For SiC (wurtzite), where does the ionisation energy hit 4.95 eV, to within 0.01 eV, as we vary the thickness of a hydrogen-capped film with (10-10) faces? We find out with PBE+D3(BJ) in VASP. All crystal structures had been relaxed with PBE before these calculations were run. What we have to work with is a fixed set of settings, namely 5.4, 10.7, 16.1 and 21.4 Å.

First we try 5.4 Å. That gives 5.07 eV.

The first run lay at the limit of the available settings, and its value is too high. Of the settings left, 16.1 Å is taken next. The result is 4.93 eV.

The target is somewhere between 5.4 Å and 16.1 Å. We pick 10.7 Å, which lies between them, and that gives 4.95 eV.

So we have hit the target of 4.95 eV within the tolerance, and it took three runs in total.